### Finding the biaxial strain in the (001) plane that gives Cr3GaN (Pm-3m) the wanted mean nearest-neighbour distance

Goal: the biaxial strain in the (001) plane that brings the mean nearest-neighbour distance of Cr3GaN (Pm-3m) to 2.029 Å, within 0.003 Å. Each run is a calculation with PBEsol in Quantum ESPRESSO 7.5. Runs are possible only at the following settings: -3.6, -2.4, -1.2 and 0 %.

At 0 % the result is 2.044 Å.

So far the result is too high. It is known that stretching a crystal usually moves its atoms apart. That points to -1.2 % as the next setting, and it gives 2.027 Å.

The result is within the tolerance, so no further runs are needed. The search took two runs in total.

To reach exactly 2.029 Å, the interpolation between runs suggests about -1.06 %.